The target was a minimum direct gap of 1.135 eV, within 0.200 eV. The candidates were 9 crystals that contain silicon. I calculated one at a time, with HSE06 in VASP 6.6.1. All crystal structures come from an earlier relaxation with PBEsol.

The mean atomic mass is already known for every candidate. Here it is:

| candidate | mean atomic mass (u) |
|---|---|
| SiO2 (I-42d) | 20.0 |
| Si3Ge (Pmm2) | 39.2 |
| Si2GeSn (P-4m2) | 61.9 |
| Tl2SiSe3 (P-1) | 112.3 |
| TiSiC2 (R3m) | 25.0 |
| HfTiSiGeO8 (I-4m2) | 37.9 |
| Si5Ge (P-3m1) | 35.5 |
| SiO2 (P4_12_12) | 20.0 |
| CaAlSiH (P3m1) | 24.0 |

Among crystals that contain silicon, a higher mean atomic mass mostly goes with a smaller minimum direct gap. That guides the choice here.

The first candidate was TiSiC2. Its minimum direct gap came out at 2.238 eV. Too high. Next was HfTiSiGeO8, with a higher mean atomic mass of 37.9 u. The result was 2.716 eV. That didn't follow the rule. The result for HfTiSiGeO8 moved away from the target, so more than mean atomic mass matters here. I kept going. Because the last result is too high, the next choice is Si2GeSn, a crystal with a higher mean atomic mass (61.9 u). It gives 0.875 eV. Too low. Next was Si3Ge, with a lower mean atomic mass of 39.2 u. The result was 1.221 eV. That matches 1.135 eV within the tolerance. This is the one. It took four runs.